The strain along [100] under uniaxial stress at which the minimum direct gap of Pt2Sn2SeS7 (Cm) attains 1.352 eV, to within 0.002 eV, is to be determined. For this purpose, calculations are carried out with optB88-vdW using SIESTA 5.4.2. The crystal structures had been relaxed beforehand with r2SCAN+D3(BJ). The settings open to calculation are restricted to -3, -1.5, 0, +1.5 and +3 %.

At -3 %, the first run yields 1.348 eV. A value that is too low was obtained in the first run, which used the end point of the range of settings. The remaining settings all lie on one side of it, and -1.5 % is taken next. It gives 1.353 eV. With this result the target of 1.352 eV is reached within the tolerance, and the search is ended.